For Mo4Se7S (P3m1), we look for the biaxial strain in the (0001) plane at which the effective hole mass equals 1.011 mₑ within 0.020 mₑ. Each run uses r2SCAN+D3(BJ) in VASP. The calculations cover only the settings -2, -1, 0, +1 and +2 %.

We begin at 0 % and obtain 1.102 mₑ. Too high a value and only one run leave the direction open. A second calculation at +2 % returns 0.930 mₑ.

The last two runs, joined by a straight line, point to roughly +1.1 %. We choose +1 %, the nearest available setting, and find 1.005 mₑ. This lies within the tolerance, and the search ends after three runs.